Search over strain along [0001] under uniaxial stress for a target band gap in ZrGe2N4 (R3m)

For ZrGe2N4 (R3m), we vary the strain along [0001] under uniaxial stress until the band gap matches 1.96 eV within 0.02 eV. All runs use HSE06 in VASP. A preceding relaxation with PBEsol provides the crystal structures used here. The available settings are limited to -1.5, 0, +1.5 and +3 %.

The search begins at -1.5 %, which gives 2.23 eV. Because the first run already sits at the end of the available range and its result is too high, the search continues on the one remaining side with +1.5 %, which yields 1.97 eV. This satisfies the tolerance, and the search concludes.